## Finding a crystal with a set formation energy among crystals of four elements

We are looking among 10 crystals of four elements for one with a formation energy of -1.7113 eV/atom, to within 0.1000 eV/atom. Each candidate is calculated separately with SevenNet-0 in SevenNet.

For each candidate, the mean nearest-neighbour distance is known from earlier calculations and is given in the following table.

```
candidate           mean nearest-neighbour distance (Å)
Cs2AgBiCl6 (Fm-3m)                                 2.96
InB3Sb2P2 (R3m)                                    2.12
Zn4SiGeO8 (P3m1)                                   1.83
ZrHf2TiO8 (P-42m)                                  2.00
LaHfFe4Si4 (C2/m)                                  2.39
SrTi3Pb2O9 (Amm2)                                  2.02
CuSi2SnO6 (C2/c)                                   1.72
ScZrRu6C2 (P4/mmm)                                 2.20
MnNi5PdPt (Pmmm)                                   2.51
VNiSiGe (Pm)                                       2.39
```

For crystals of four elements, earlier results show a formation energy that is mostly higher where the mean nearest-neighbour distance is larger. We let this guide which candidate to try.

We begin with CuSi2SnO6 and obtain -2.0092 eV/atom. Since we fell short, we look for a larger mean nearest-neighbour distance. Zn4SiGeO8, at 1.83 Å, gives -1.7105 eV/atom. That is close enough to -1.7113 eV/atom, and this crystal is the one we were after.